The question for Ti3Co3SiGe2 (P-6) is at which biaxial strain in the (0001) plane its density of states near the Fermi level reaches 0.834 states/eV per atom, within 0.010 states/eV per atom. We answer it with revPBE calculations in GPAW 26.7.0. The geometries entering these calculations come from an earlier relaxation with PBEsol. It is worth keeping in mind that the runs are limited to a fixed set of settings, namely -1, 0, +1 and +2 %.

A first calculation at 0 % yields 0.771 states/eV per atom. This value lies below the target. One run alone does not tell us in which direction to go, so we try −1 % next and obtain 0.722 states/eV per atom.

From a straight line through the two latest points, the target should lie near +1.3 %. The closest setting available, +1 %, yields 0.834 states/eV per atom. This agrees with the target within the tolerance, which concludes the search.